### Search over strain along [0001] under uniaxial stress for a target volume per atom of Al2AsP (R3m)

Calculations with PET-OMAD-S, performed in UPET, were used to establish at which strain along [0001] under uniaxial stress the volume per atom of Al2AsP (R3m) came to 22.003 Å³ within a tolerance of 0.040 Å³. The calculations were restricted to -3, -1.5, 0, +1.5 and +3 %, and no other settings were available.

Starting at 0 %, the calculation gave a value of 21.631 Å³. The current value was too low, and because stretching a crystal usually gives it more volume, the search turned to the side this implied. At +1.5 % the result was 21.820 Å³. Drawing a straight line through the two most recent results gave an estimate of about +3.0 %. At +3 %, the nearest setting available, the value was 22.012 Å³. This value satisfied the tolerance set for the target, and the search finished after three runs in total.